The aim is to locate the biaxial strain in the (010) plane for which Fe2CoNi3B6 (Amm2) has a mean nearest-neighbour distance of 1.921 Å, accurate to 0.002 Å, and SevenNet 0.13.0 calculations at the SevenNet-l3i5 level serve this purpose. Because runs can be performed only at -2.25, -1.5, -0.75 and 0 %, the discussion that follows is confined to these settings.

A calculation at 0 % provides the starting value of 1.948 Å. The result so far was too high, and since stretching a crystal usually moves its atoms apart, the next run used -0.75 %, which gave 1.934 Å. A linear estimate based on the two latest runs gives roughly -1.45 %, and the calculation at the closest available setting, -1.5 %, returns 1.920 Å. The result is therefore close enough to the target, and the search concluded after three runs.

All of the runs mentioned in this section appear in the table below, listed in the order they were performed.

| strain (%) | mean nearest-neighbour distance (Å) |
|---|---|
| 0 | 1.948 |
| -0.75 | 1.934 |
| -1.5 | 1.920 |